This section looks for a band gap of 1.639 eV, within 0.200 eV, among 15 crystals that contain strontium. We compute the band gap of each candidate separately, with HSE06 in VASP 6.6.1.

The volume per atom of each candidate is known from earlier calculations. The values are listed below.

| candidate | structure | volume per atom (Å³) |
|---|---|---|
| SrTiO3 | I4/mcm | 11.84 |
| BaSrTe2 | R-3m | 40.52 |
| SrBiO3 | C2/m | 15.54 |
| SrCa2Te3 | Immm | 34.20 |
| SrZnAsF | P4/nmm | 19.44 |
| SrCaO2 | R-3m | 15.53 |
| Sr2PbO4 | I4/mmm | 16.14 |
| SrSnSe3 | cubic perovskite | 29.11 |
| SrCaTi2O6 | P4/mmm | 11.61 |
| SrBiAsS6 | P312 | 25.65 |
| SrZrO3 | I4/mcm | 13.87 |
| BaSrScSbO6 | R3 | 13.48 |
| Sr3CdO4 | Pm-3m | 16.19 |
| SrSiO3 | cubic perovskite | 9.75 |
| SrSnO3 | cubic perovskite | 13.37 |

Earlier results for crystals that contain strontium show that those with a larger volume per atom mostly have a smaller band gap. This guides the choice of candidate.

The first candidate is Sr2PbO4. Its band gap comes out at 2.633 eV. The value exceeds the target. A larger volume per atom is called for. SrZnAsF has 19.44 Å³ and gives 1.536 eV. This crystal meets the target of 1.639 eV. No more candidates need testing.